Search among crystals of space group C2/c for a target lattice parameter a

The search covers 11 crystals of space group C2/c, with a target lattice parameter a of 7.96 Å and a tolerance of 0.10 Å. Calculations are made with CHGNet 0.3.0+D3(BJ) in the chgnet package, one candidate at a time. Each candidate is listed below together with its known mean atomic mass.

```
candidate  mean atomic mass (u)
CdSe2O5                      44
GeO2                         35
SiF4                         21
PbF4                         57
CO2                          15
CF4                          18
LuNbO4                       55
ZnWO4                        52
SnF4                         39
SiO2                         20
GeF4                         30
```

The choice is guided by a trend seen in earlier results for crystals of space group C2/c: as the mean atomic mass rises, the lattice parameter a mostly falls.

First, CF4 is calculated. Its lattice parameter a is 8.66 Å. Since the value is too high, GeF4 is calculated next for its higher mean atomic mass of 30 u. The result is 9.02 Å. GeF4 does not follow the rule of thumb, as its result moved away from the target. The mean atomic mass thus does not account for everything, and the search is continued. Since the value is too high, CdSe2O5 is calculated next for its higher mean atomic mass of 44 u. The result is 7.95 Å. With three runs made in total, this crystal is identified as the one sought.